The aim is to identify which of 15 films with (010) faces has an ionisation energy of 5.6 eV, to within 0.1 eV. The ionisation energy is calculated with r2SCAN in GPAW, one candidate at a time.

The band gap of each candidate is known from earlier calculations and is listed in the following table.

\begin{tabular}{lrrr}
\hline
candidate & crystal structure & film & band gap (eV) \\
\hline
GaInTeS2(010) & Imm2 & 15.0 Å & 2.1 \\
AlGaInAs3(010) & Imm2 & 8.2 Å & 1.3 \\
OsP2(010) & Pnnm & 14.7 Å & 0.8 \\
PbCl2(010) & Pnma & 4.5 Å & 3.7 \\
Ge2TeSe(010) & Cm & 4.0 Å & 1.1 \\
CsCN(010) & Amm2 & 14.4 Å & 4.8 \\
Ca2PbO4(010) & Pbam & 9.7 Å & 2.1 \\
Cd3SeS2(010) & Imm2 & 18.8 Å & 1.5 \\
Y2O3(010) & Pccn & 12.1 Å & 2.7 \\
Cd2Pb3Se5(010) & C2/m & 12.0 Å & 1.2 \\
ZnHg2Te3(010) & Imm2 & 13.3 Å & 1.0 \\
Al4As3P(010) & Cm & 4.0 Å & 2.4 \\
Y2Si2O7(010) & P2\_1/c & 10.8 Å & 4.8 \\
In3AsP2(010) & Imm2 & 18.9 Å & 1.0 \\
CaF2(010) & Pmc2\_1 & 12.5 Å & 6.4 \\
\hline
\end{tabular}

As earlier results for films with (010) faces show, those with a larger band gap mostly have a higher ionisation energy as well, and this relationship informs the order in which candidates are examined.

1. The calculation for Ge2TeSe(010), taken first, gives 5.1 eV.
2. To raise the result, a candidate with a larger band gap is selected, namely GaInTeS2(010) (2.1 eV). It yields 5.5 eV.

This crystal is therefore the one that was sought, and the search ends after two runs.